Locating the strain along [001] under uniaxial stress at which LiMnPO4 (Pnma) reached the desired mean nearest-neighbour distance

We sought the strain along [001] under uniaxial stress at which LiMnPO4 (Pnma) had a mean nearest-neighbour distance of 1.7083 Å, within 0.0006 Å, and answered the question with PBEsol in VASP 6.6.1. No settings other than -3, -1.5, 0, +1.5 and +3 % could be used for the runs.

At +1.5 %, the first calculation yielded 1.7114 Å. Because stretching a crystal usually moves its atoms apart, and the value up to this point was too high, -1.5 % was taken as the next setting. It yielded 1.7055 Å.

A straight line through the two most recent runs met the target at roughly -0.1 %. Since 0 % was the nearest available setting, it was taken next. It gave 1.7085 Å. Since the value was within the tolerance, the search concluded, having required three runs in all.

The following table gathers all the runs in the order in which they were made.

| strain (%) | mean nearest-neighbour distance (Å) |
|---|---|
| 1.5 | 1.7114 |
| -1.5 | 1.7055 |
| 0 | 1.7085 |